The question here is at which share of Ba replaced by Sr the mean nearest-neighbour distance of BaNiO2 (Cmcm) reaches 2.056 Å, within 0.002 Å. We answer it with PBEsol calculations in VASP 6.6.1. The available settings are limited to 0, 25, 50, 75 and 100 %.

We start at 0 % and get 2.072 Å. The value from the first run, made at one end of the range of settings, is too high. The remaining candidates all lie on one side of it. Taking 25 % next, we get 2.062 Å.

A linear estimate from the last two runs points to about 40 %. The nearest setting we can use is 50 %, and it gives 2.055 Å. The result is close enough to the target, so we are done after three runs.